**Looking through crystals of space group R-3c for the required band gap**

Among 11 crystals of space group R-3c, I am looking for one with a band gap of 4.19 eV, within 0.20 eV. I calculate the band gap one candidate at a time with LDA in CP2K. The table below gives the formation energy of each candidate, as known from earlier calculations.

| candidate | formation energy (eV/atom) |
|---|---|
| V2O3 | -2.64 |
| Ti2O3 | -3.31 |
| Y2O3 | -3.89 |
| LaGaO3 | -2.98 |
| Al2O3 | -3.39 |
| YGaO3 | -3.00 |
| ZrCdS3 | -1.19 |
| LaCuO3 | -2.30 |
| YAlO3 | -3.71 |
| Mg3N2 | -0.85 |
| GaBO3 | -2.42 |

I used a trend from earlier results for crystals of space group R-3c. Those with a higher formation energy mostly have a smaller band gap.

1. I started with YAlO3. Its band gap comes out as 5.09 eV.
2. The value is above the target. I therefore chose Al2O3, with its higher formation energy of -3.39 eV/atom, and got 6.39 eV.
3. For Al2O3 the value moved the wrong way, contrary to what the rule of thumb suggests. So the formation energy does not decide everything, and I carry on. Since the result is too high, I moved to GaBO3, whose formation energy is higher at -2.42 eV/atom. The result is 4.30 eV.

I therefore ended the search here, since this is the crystal I set out to find.